Which of 9 crystals of four elements has a density of 7.8 g/cm³, within 0.3 g/cm³? We answer this one candidate at a time. Each calculation uses PBE in SIESTA 5.4.2.

For every candidate, the mean atomic mass is already known. It is listed below.

```
candidate           mean atomic mass (u)
RbKTa2O6 (Amm2)                    58.25
TiTaNbAl5 (P4/mmm)                 57.08
GaCd4AgO6 (P2/m)                   60.27
BaSrHf2O6 (Amm2)                   67.79
HfSi2SnO8 (Cmmm)                   40.11
Rb2TiAgF6 (Fm-3m)                  44.07
FeNiPdPt (P2/m)                   104.01
CoNiCuPt (Pmmm)                    94.06
Ti4Ta2CN (P-3m1)                   72.42
```

We limit the rule to crystals of four elements. For these, earlier results show that a higher mean atomic mass mostly means a higher density. The next candidate is chosen accordingly.

The first candidate is TiTaNbAl5. Its density comes out as 5.8 g/cm³.

The result lies below the target. So we move to a higher mean atomic mass. Ti4Ta2CN, with 72.42 u, gives 8.4 g/cm³.

Draw a straight line through the last two points. It meets the target near a mean atomic mass of 68.88 u. BaSrHf2O6 is closest, at 67.79 u, and yields 7.8 g/cm³.

This crystal is the one we were looking for. The search ends.